The biaxial strain in the (001) plane needed for a set mean nearest-neighbour distance of NaMgF3 (Pnma)

For NaMgF3 (Pnma), find the biaxial strain in the (001) plane that gives a mean nearest-neighbour distance of 2.0619 Å, within 0.0006 Å. Method PET-OMat-S+D3(BJ), program UPET. Runs are possible only at 0, +0.75, +1.5 and +2.25 %.

Start at 0 %, giving 2.0539 Å.
Stretching a crystal usually moves its atoms apart. With the value too low, this points to +0.75 %, which gives 2.0583 Å.
A straight line through the last two results points to about +1.36 %. +1.5 % is the nearest setting and gives 2.0619 Å.
That meets the target of 2.0619 Å within tolerance after three runs. Search complete.